The aim is to find the pressure at which the mean nearest-neighbour distance of GeO2 (rutile) equals 1.8715 Å to within 0.0007 Å. Calculations were performed with PBEsol in VASP. Calculations are available only at 0, 3, 6 and 9 GPa.

At 0 GPa, the first calculation yields 1.8854 Å. The result is too high. The side of the next step is fixed by the fact that pressure usually brings the atoms closer together, and the run at 6 GPa gave 1.8760 Å. A linear estimate based on the last two runs gives about 8.9 GPa. Of the available settings, 9 GPa is closest. It yields 1.8714 Å. The deviation from the target of 1.8715 Å is within the tolerance, and the search ends after three runs.